# Matching a required volume per atom within crystals of space group C2/m

This memo records a search among 10 crystals of space group C2/m for a volume per atom of 32.5 Å³ within 0.8 Å³, calculating one candidate at a time with PET-OMat-S+D3(BJ) in UPET. The table below gives the mean atomic mass of every candidate, which is known beforehand.

| candidate | mean atomic mass (u) |
|---|---|
| Sb2Te3 | 125.26 |
| ZrGeO4 | 37.98 |
| BiSeS | 106.67 |
| AgNbO3 | 49.75 |
| GaCuI4 | 106.81 |
| In2IBr | 109.11 |
| Cd2HgCl6 | 70.90 |
| Sc3AlN4 | 27.23 |
| ZrHf2Se6 | 102.45 |
| Ba2TaBiO6 | 76.06 |

Within crystals of space group C2/m, earlier results link a higher mean atomic mass to a larger volume per atom in most cases. The selection relies on this.

Starting with In2IBr, the calculated volume per atom is 33.7 Å³.

To bring the value down, a crystal with a lower mean atomic mass is taken: ZrHf2Se6, at 102.45 u. Its result is 24.3 Å³.

From a straight line through the two latest results, the target corresponds to a mean atomic mass of about 108.26 u. The next candidate is GaCuI4, at 106.81 u, with a result of 30.0 Å³.

Search closed without a match. The results so far and the search rule place the wanted crystal at a mean atomic mass between 106.81 u and 109.11 u. None of the untried candidates falls in that interval. Closest result: In2IBr, at 33.7 Å³.